# Finding the biaxial strain in the (001) plane at which Sr2TiO4 (I4/mmm) reaches a target density

The exercise asked at which biaxial strain in the (001) plane the density of Sr2TiO4 (I4/mmm) reached 5.131 g/cm³, within 0.010 g/cm³. Calculations with PET-MAD-S 1.6 in UPET 0.3.1 were used to answer it. The available settings were -3, -2, -1 and 0 %, and no calculations were made between or beyond them.

The first run, at −1 %, gave 5.066 g/cm³. Given a value that was too low, and given that stretching a crystal usually lowers its density, the search moved to −3 %. The calculation returned 5.205 g/cm³. A straight line through the last two runs reached the target at about −1.9 %. The nearest available setting was −2 %, which gave 5.135 g/cm³. This fell within the tolerance, so the search was complete after three runs.

Each of the runs above appears in the table below, listed in the order of calculation.

```
strain (%)  density (g/cm³)
−1                    5.066
−3                    5.205
−2                    5.135
```